**The strain along [001] under uniaxial stress at which TiN (rock salt) reaches the transverse strain I was after**

At which strain along [001] under uniaxial stress does the transverse strain of TiN (rock salt) come to -0.48 %, within 0.06 %? I tried to answer this with PBE calculations in CP2K. I could only run the calculations at -3, -1.5, +1.5 and +3 %, so the answer has to come from those settings.

At +1.5 %, the result is -0.28 %. So far the value was too high. It is well established that a crystal that is stretched in one direction usually shrinks across it, so the next setting to try was +3 %, and it gave -0.52 %. That result lies within the tolerance, so two runs were all it took. Between the runs, an interpolation puts the exact value of -0.48 % at roughly +2.75 %.